# Matching a target transverse speed of sound within a set of crystals of four elements

Search among 15 crystals of four elements for a transverse speed of sound of 2.689 km/s, within 0.080 km/s. Method: SevenNet-l3i5 in SevenNet 0.13.0, one candidate per run.

For each candidate, the mean nearest-neighbour distance is already available from earlier calculations. Values are listed below.

```
candidate    structure  mean nearest-neighbour distance (Å)
Lu3GaInN5          R3m                                2.314
NbMoCN          P4/mmm                                2.182
ZrSiN2O             Cc                                1.743
Sc2Al2InN5        C2/m                                2.100
Na2TaNbO6          R-3                                2.086
V4Co4Si3Ge       P-43m                                2.360
Al2Ga3AsP4        Imm2                                2.388
Hf4SiGeN8         C2/m                                2.018
AlGaCu2O4         P2/m                                1.896
AlGaIn2Se6          R3                                2.607
Co2NiPd3Si3         Pm                                2.312
BaCaRu2O6       P4/mmm                                2.139
Ga2InBiO6           R3                                2.045
GeSnPbC           P3m1                                2.403
Zn2Hg2SeS3        P3m1                                2.458
```

Earlier results for crystals of four elements show that those with a larger mean nearest-neighbour distance mostly have a lower transverse speed of sound. This guides the choice of candidates. The search begins with ZrSiN2O, which gives 3.591 km/s. A candidate with a larger mean nearest-neighbour distance should bring the value down. The next one is Hf4SiGeN8, whose mean nearest-neighbour distance is 2.018 Å, and it gives 2.787 km/s. By a linear estimate from the last two results, the target lies at about 2.052 Å in mean nearest-neighbour distance. Next is Ga2InBiO6 (2.045 Å): 2.644 km/s. With a target of 2.689 km/s, this crystal meets the criterion, and no further crystals are needed.